# A chosen formation energy sought among crystals of the CdI2 type

Target: a formation energy of 0.080 eV/atom within 0.020 eV/atom, among 15 crystals of the CdI2 type. Each candidate is calculated in turn with PBE in GPAW 26.7.0. The volume per atom of the candidates, from earlier calculations:

```
candidate	volume per atom (Å³)
NiRu2	13.0
LiIn2	23.1
Co2Rh	12.3
CoSi2	12.4
LiCu2	12.6
Ir2Ru	14.2
PdTe2	25.1
Cu2Ir	13.1
Co2Ru	12.1
FeCo2	11.3
Al2Cu	14.8
CoCu2	11.7
CoRu2	13.0
Rh2Ir	14.2
IrTe2	25.1
```

For crystals of the CdI2 type, earlier results link a larger volume per atom mostly to a lower formation energy. The choice of candidates follows this.

1. The first candidate, NiRu2, gives 0.138 eV/atom.
2. The result is too high, which points to a larger volume per atom. The next candidate is therefore Al2Cu, with a volume per atom of 14.8 Å³, and it gives −0.105 eV/atom.
3. A straight line through the last two results gives a volume per atom of about 13.4 Å³. The nearest candidate left, Cu2Ir with 13.1 Å³, gives 0.066 eV/atom.

Close enough to 0.080 eV/atom, so this is the crystal sought.